Finding a specified effective electron mass among crystals of four elements

Which of 8 crystals of four elements has an effective electron mass of 0.174 mₑ, within 0.020 mₑ? We answer this by calculating one candidate at a time with LDA in CP2K 2026.2. The crystal structures had been relaxed with PBEsol before these calculations. Earlier calculations already give the minimum direct gap for every candidate. These values are collected in the following table.

| candidate | structure | minimum direct gap (eV) |
|---|---|---|
| YSc2In3N6 | P3m1 | 1.55 |
| ZnCdSn2O6 | R3 | 1.19 |
| K2BrClO6 | R3m | 4.20 |
| AlGaIn3N5 | Cm | 0.76 |
| ScGa3In2N6 | P31m | 1.48 |
| Al4In3As4P3 | R3m | 0.73 |
| Ga5SbAs2P2 | Cm | 0.34 |
| Y3Sc2B3N8 | Pm | 0.93 |

To guide the choice, we rely on a trend seen in earlier results for crystals of four elements: where the minimum direct gap is larger, the effective electron mass is mostly larger as well.

We start with Al4In3As4P3 and obtain an effective electron mass of 0.078 mₑ.

That is too low, so a crystal with a larger minimum direct gap is next: ZnCdSn2O6, with a minimum direct gap of 1.19 eV. It gives 0.162 mₑ.

This is within tolerance: ZnCdSn2O6, with 0.162 mₑ (target 0.174 mₑ, two runs in total).